A chosen minimum optical phonon frequency sought among crystals that contain nitrogen

Among 8 crystals that contain nitrogen, one with a minimum optical phonon frequency of 84.98 cm⁻¹ within 6.00 cm⁻¹ is sought. PBEsol+D3(BJ) calculations in GPAW, one candidate at a time. Known mean atomic mass of each candidate:

```
candidate  structure  mean atomic mass (u)
GaN         wurtzite                    42
GaAl3N4        P-43m                    26
KLiSnN2        P-4m2                    39
InN         wurtzite                    64
GaIn3N4        P-43m                    59
BN          wurtzite                    12
GaAl3N4        P-4m2                    26
Li3N        P6_3/mmc                     9
```

Among crystals that contain nitrogen, those with a higher mean atomic mass have mostly had a lower minimum optical phonon frequency in earlier results, which guides the search.

The first candidate, GaAl3N4 (P-43m), gives 241.89 cm⁻¹. The value is above the target, so the next candidate has a higher mean atomic mass. This is GaIn3N4 (59 u), which gives 115.10 cm⁻¹. Above the target, so a higher mean atomic mass is tried next. InN, at 64 u, gives 82.39 cm⁻¹. Close enough to 84.98 cm⁻¹, so this is the crystal sought.